Here the question is which crystal among 8 crystals of space group P4/nmm reaches a minimum direct gap of 5.728 eV, within 0.200 eV. We calculate the minimum direct gap candidate by candidate with AM05 in Quantum ESPRESSO. The crystal structures used here had been relaxed beforehand with r2SCAN.

We can use the mean atomic mass, which is already known for all candidates, and which the table below lists.

```
candidate  mean atomic mass (u)
SnClF                     57.72
BaClF                     63.93
LaCuSeO                   74.36
LaTeCl                   100.65
SrClF                     47.36
CaClF                     31.51
PbClF                     87.22
LaCuSO                    62.63
```

The choice of candidates is guided by earlier results for crystals of space group P4/nmm, in which a higher mean atomic mass mostly comes with a smaller minimum direct gap.

As a first candidate we take BaClF, which gives 5.386 eV. Because the value is below the target, we look for a lower mean atomic mass and take LaCuSO (62.63 u). Its result is 1.631 eV. Against our expectation, the result for LaCuSO moved away from the target, a reminder that the mean atomic mass is only a rough guide. The search continues. Since we are below the target, the next candidate should have a lower mean atomic mass. We choose CaClF, whose mean atomic mass is 31.51 u, and get 5.615 eV. This is the crystal we wanted, found after three runs.